Among 8 crystals of three elements, one is sought whose density equals 5.5 g/cm³ within 0.1 g/cm³. Each candidate is calculated in turn with r2SCAN in GPAW. The following table gives the known mean atomic mass of every candidate.

```
candidate  structure  mean atomic mass (u)
ZnCdTe2         R-3m                 108.2
SrAuAs      P6_3/mmc                 119.8
ZrWSi4            P2                  64.6
KZn4As3       P4/mmm                  65.7
CuHg2Bi      Heusler                 168.4
In2TeS          Fmmm                  97.3
Ge5Se3S2        C2/m                  66.4
Na2PbO2         C2/c                  57.0
```

Earlier results for crystals of three elements indicate that the mean atomic mass and the density mostly rise together. Candidates with a higher mean atomic mass are therefore expected to have a higher density. The search begins with Na2PbO2, and the calculation gives 4.9 g/cm³. Because the last result is too low, the search moves to a crystal with a higher mean atomic mass, namely Ge5Se3S2 (66.4 u). The result is 5.3 g/cm³. Since the result is below the target, a crystal with a higher mean atomic mass is chosen next. This is In2TeS, whose mean atomic mass is 97.3 u, and its result is 5.4 g/cm³. That result is within the tolerance, so this is the crystal that was sought.